### Picking one crystal from crystals of three elements by its band gap

This search goes through 9 crystals of three elements, one at a time, until one shows a band gap of 2.05 eV within 0.10 eV. Method: PBE in the unnamed plane-wave code. Formation energy of each candidate, from earlier calculations:

```
candidate  structure  formation energy (eV/atom)
TiTaN2        P4/mmm                      −1.312
Ni3Au3Sn2       R-3m                      −0.042
Al2SbAs         P3m1                      −0.287
TiSn3O8         Immm                      −1.940
YInO3            R32                      −2.500
Ta2NbN3        P-62m                      −1.162
Ti2AlN3       P6_3mc                      −1.274
Si3GeO8         Pmm2                      −2.313
NbInO4          Cmmm                      −2.178
```

The choice follows earlier results for crystals of three elements: those with a higher formation energy mostly have a smaller band gap. Si3GeO8 is calculated first and gives 3.56 eV. That is too high, so the next candidate should have a higher formation energy: TiTaN2, with −1.312 eV/atom, which gives 0.00 eV. The last two results give a linear estimate of about −1.888 eV/atom for the formation energy. Among the remaining crystals TiSn3O8 is closest, at −1.940 eV/atom. It gives 1.72 eV. A straight line through the last two results puts the target at a formation energy of about −2.060 eV/atom. Of those left, NbInO4 comes nearest (−2.178 eV/atom) and gives 2.00 eV. This is the crystal sought, and the search ends.